### The share of Sb replaced by As at which FeSbS (P2_1/c) reaches the wanted mean nearest-neighbour distance

The question was at which share of Sb replaced by As the mean nearest-neighbour distance of FeSbS (P2_1/c) reaches 2.3159 Å, to within 0.0030 Å. I've tried to answer it with PET-OMat-S calculations in UPET 0.3.1. The calculations can only be run at 0, 25, 50, 75 and 100 %.

A first calculation at 50 % came out at 2.2829 Å. That is below the target. To see which way the value moves, a second run was needed, and at 25 % it gave 2.3007 Å.

Fitting a straight line to the last two runs points to about 4 %. The run at 0 %, as close to that as the settings allow, gave 2.3171 Å. That falls within the tolerance, so no further runs were needed.

The table below gathers all of those runs, in the order they were made.

```json
[
  {"share replaced (%)": 50, "mean nearest-neighbour distance (Å)": 2.2829},
  {"share replaced (%)": 25, "mean nearest-neighbour distance (Å)": 2.3007},
  {"share replaced (%)": 0, "mean nearest-neighbour distance (Å)": 2.3171}
]
```